# Adjusting the pressure to reach a target mean nearest-neighbour distance in KLiTa2O6 (R32)

The task is to find the pressure at which KLiTa2O6 (R32) has a mean nearest-neighbour distance of 2.0734 Å, within 0.0010 Å. For this, calculations are made with PBE in CP2K. It should be kept in mind that runs are possible at 0, 1.5, 3 and 4.5 GPa and at no other settings.

A value of 2.0639 Å is found in the first run, which is made at 4.5 GPa. A value that is too low has been obtained. As pressure usually brings the atoms closer together, the next run is made at 3 GPa. This run yields 2.0738 Å. The value of 2.0738 Å found at 3 GPa lies within the tolerance, so the search is finished after two runs. By interpolation between the runs, a value of exactly 2.0734 Å is expected at about 3.06 GPa.